# Looking through point defects in crystals that contain nitrogen for a given change in volume per atom

I used GFN1-xTB in tblite to find which of 11 point defects in crystals that contain nitrogen reaches a change in volume per atom of 4.03 %. The tolerance was 0.10 %, and each run covered one candidate.

Each candidate's distance to the site's neighbours is known from earlier calculations, as follows:

```
candidate  crystal structure                      defect  mean distance to neighbours (Å)
Si3N4                 P6_3/m   O-doped, cell of 28 atoms                            1.891
Ti6C5N                 P-3m1                    16.7% Hf                            2.289
Ti2N                I4_1/amd   P-doped, cell of 30 atoms                            2.370
GaB4P2N3                 R3m  Pb-doped, cell of 40 atoms                            2.192
B2PN                      Cm   C-doped, cell of 24 atoms                            1.657
Si5SnN8                   Pm  Ge-doped, cell of 28 atoms                            1.932
HfTi4N5                 I4/m                    16.7% Zr                            2.144
B7P3N4                   R3m                       25% C                            1.669
B6AsP2N3                  Cm  Ge-doped, cell of 24 atoms                            1.991
SiN2                    Pa-3  Na-doped, cell of 48 atoms                            2.118
Ti5C2N3               I4/mmm                      10% Hf                            2.166
```

I went by a trend seen in earlier results for point defects in crystals that contain nitrogen. Those with a larger distance to the site's neighbours mostly have a larger change in volume per atom.

The first candidate is B7P3N4 with 25% C. Its change in volume per atom comes out as 0.83 %.

This falls short. Pb-doped GaB4P2N3 has a larger distance to the site's neighbours, 2.192 Å, so I tried it next. It gives 3.12 %.

Too low, so I picked P-doped Ti2N, whose distance to the site's neighbours is larger at 2.370 Å. Its result is 4.04 %.

This is the one. The search among the crystals stops here.